Which of 12 crystals that contain oxygen reaches a density of 6.965 g/cm³, within 0.200 g/cm³, is settled by calculation. With PBE in VASP, the candidates are treated one at a time.

Before any calculation, we have the mean atomic mass of each candidate, as listed below.

| candidate | mean atomic mass (u) |
|---|---|
| Mg4FeO3 (P4/mmm) | 25.13 |
| Cu3O2 (P-6m2) | 44.53 |
| Zn5O3 (P3m1) | 46.86 |
| SrTi2O4 (R-3m) | 35.34 |
| CO2 (cubic Laves) | 14.67 |
| LiPb2O3 (P6/mmm) | 78.22 |
| TiO2 (I4/m) | 26.62 |
| Mg3Te2O (P-6m2) | 57.35 |
| SrAl2O2 (I4/mmm) | 34.72 |
| MgSnO2 (C2/c) | 43.75 |
| Cu3O (Im-3m) | 51.66 |
| Zr2Pb2O3 (P-3m1) | 92.12 |

The choice is guided by what earlier results show for crystals that contain oxygen: a higher mean atomic mass usually comes with a higher density.

The first candidate is Cu3O2, whose density comes out as 6.602 g/cm³. Too low. Following the rule of thumb, we choose Zn5O3, whose mean atomic mass of 46.86 u is higher, and find 5.680 g/cm³. Contrary to the rule of thumb, Zn5O3 lies further from the target. Evidently the mean atomic mass is not the whole story, and we continue. To bring the value up, we move to a higher mean atomic mass and take Mg3Te2O, at 57.35 u. The calculation gives 4.173 g/cm³. With Mg3Te2O the value moved the wrong way. The mean atomic mass guides the search, but it does not decide everything, and we carry on. To bring the value up, we move to a higher mean atomic mass and take Zr2Pb2O3, at 92.12 u. The calculation gives 8.396 g/cm³. Joining the last two results by a straight line, we expect the target at a mean atomic mass of about 80.34 u. Among those left, LiPb2O3 (78.22 u) is nearest and gives 6.891 g/cm³. This crystal satisfies the search, which ends here after five runs.